At which biaxial strain in the (0001) plane does the density of MgZnO2 (R3m) come to 4.035 g/cm³, within 0.004 g/cm³? This is determined by calculations with PBE in VASP. Runs can only be made at the following settings: 0, +0.5, +1 and +1.5 %.

A first run at +1 % gives a value of 4.060 g/cm³.

Status: the value is too high. It is known that stretching a crystal usually lowers its density. Setting +1.5 % lies on the side this indicates, and its result is 4.034 g/cm³.

This is within tolerance of the target, and the search ends.